We have 16 crystals that contain silver and want one with an effective electron mass of 0.225 mₑ, within 0.020 mₑ. The effective electron mass is calculated for one candidate at a time, with PBE using GPAW.

For each candidate, the band gap is known from earlier calculations:

\begin{tabular}{lrr}
\hline
candidate & structure & band gap (eV) \\
\hline
K4AgAuAs2 & C2/m & 1.11 \\
NbAg3S4 & P-43m & 1.64 \\
Na6CuAgO4 & R-3 & 1.54 \\
AlAgSeS & I2\_12\_12\_1 & 1.44 \\
Cs5AgSe2S & Cm & 0.87 \\
Cs2K2Ag2BiSb & Pm & 0.93 \\
AgHgAsS3 & Cc & 1.21 \\
Cs3KAg2Bi2 & Pm & 0.74 \\
YAgSe2 & P3m1 & 0.85 \\
NaAgGeS3 & P2\_1 & 1.28 \\
KAgO & I4/mmm & 1.50 \\
Cs4LiAgBi2 & C2/m & 0.66 \\
ZrCuAgS3 & Cmcm & 0.54 \\
Na3Li4AgSe4 & P-43m & 1.80 \\
LiTa2AgO6 & R32 & 1.97 \\
GaAgSeS & Pc & 0.44 \\
\hline
\end{tabular}

In earlier results for crystals that contain silver, the band gap and the effective electron mass have mostly risen together, so that a larger band gap usually means a larger effective electron mass. We follow this pattern when choosing the next candidate.

The search starts with Na6CuAgO4, which gives 0.771 mₑ. This is too high, so a crystal with a smaller band gap comes next: Cs3KAg2Bi2, with 0.74 eV. It gives 0.188 mₑ. Joining the last two results with a straight line points to a band gap near 0.79 eV. The closest remaining candidate is YAgSe2, at 0.85 eV, which yields 0.162 mₑ. The rule of thumb does not hold for YAgSe2, whose result lies further from the target. Clearly more than the band gap counts here, and we continue. As the value falls short of the target, a crystal with a larger band gap is chosen next. This is Cs2K2Ag2BiSb, at 0.93 eV, and the result is 0.206 mₑ. This matches the target within the tolerance, so this crystal is the one we were looking for.